Si3Sn (P3m1): share of Si replaced by Ge required for a given lattice parameter c

At which share of Si replaced by Ge does the lattice parameter c of Si3Sn (P3m1) come to 6.8140 Å, within 0.0100 Å? This is determined by calculations with PET-OMAD-S in UPET 0.3.1. The available settings are limited to 0, 33.3, 66.7 and 100 %, and no runs are possible in between.

At 0 %, the first calculation yields 6.6792 Å. With 66.7 %, the next run gives 6.8188 Å. This follows from the first run, which used the outermost setting and returned a value that was too low, so only one side of the range was left to search.

That meets the target of 6.8140 Å within the set tolerance, so no further runs are needed. Exactly 6.8140 Å would correspond to about 64.4 %, by interpolation between runs.